Screening crystals with the cubic perovskite structure for a target formation energy

Search among 10 crystals with the cubic perovskite structure for a formation energy of -1.15 eV/atom, tolerance 0.08 eV/atom. Method: PBE+D3(BJ) in VASP, one candidate per run. Mean nearest-neighbour distance for each candidate, known from earlier calculations:

| candidate | mean nearest-neighbour distance (Å) |
|---|---|
| NaMgF3 | 2.12 |
| CsPbCl3 | 3.06 |
| CsTlCl3 | 2.99 |
| KMgF3 | 2.17 |
| CsCdBr3 | 3.00 |
| CsTlI3 | 3.34 |
| CsPbI3 | 3.41 |
| AlInO3 | 2.00 |
| AlBiO3 | 2.04 |
| CsTlF3 | 2.58 |

For crystals with the cubic perovskite structure, earlier results show a trend: those with a larger mean nearest-neighbour distance mostly have a higher formation energy. The search uses this.

The first run is on CsTlF3. It gives -2.24 eV/atom. Too low. Next is a crystal with a larger mean nearest-neighbour distance: CsTlI3, at 3.34 Å. It gives -1.12 eV/atom. This is the crystal that was looked for. The search ends after two runs.